Which strain along [001] under uniaxial stress gives W (bcc) a density of 18.805 g/cm³, within 0.010 g/cm³, is the question here, and calculations with rVV10 in VASP settle it. Only the settings -3, -2, -1 and 0 % enter the calculations, so the answer must come from among them.

Starting at 0 %, we find 18.590 g/cm³. The value so far is too low. Since stretching a crystal usually lowers its density, the search moves to -1 %, which gives 18.659 g/cm³.

From the last two runs, a linear estimate gives about -3.1 %. The nearest setting we can use is -3 %, which yields 18.811 g/cm³. This meets the target of 18.805 g/cm³ within the tolerance, so no further runs are needed.